### Screening of crystals that contain rhenium by formation energy

Among 13 crystals that contain rhenium, a crystal with a formation energy of -2.7313 eV/atom, within 0.0800 eV/atom, is sought. Calculations with PBEsol in GPAW 26.7.0 are carried out for one candidate after another. Below, the mean atomic mass, already known for every candidate, is listed.

| candidate | structure | mean atomic mass (u) |
|---|---|---|
| NbRe3 | Cmmm | 163 |
| ZnReS4 | P2/m | 63 |
| SrReF6 | R-3m | 48 |
| ReW2TeO12 | Pmmm | 55 |
| ReWTeSe9 | P3m1 | 101 |
| TaNbRe2 | C2/m | 162 |
| Sr3ReH7 | P6_3/mmc | 41 |
| AlFeRe2 | Pmmm | 114 |
| Re2WMoO12 | P4mm | 53 |
| ReSnO5 | Amm2 | 55 |
| AlCuRe2 | Pmmm | 116 |
| MnAl2ReSn2 | P-4m2 | 89 |
| ReW3 | P2/m | 184 |

For crystals that contain rhenium, earlier results indicate that the mean atomic mass and the formation energy mostly rise together. Candidates were therefore chosen on this basis.

The search begins with ReSnO5, which gives -1.4772 eV/atom. A crystal with a lower mean atomic mass is required, as the last value is too high. SrReF6, whose mean atomic mass is 48 u, yields -2.7250 eV/atom. The target -2.7313 eV/atom is thereby met, so this crystal was taken as the one looked for.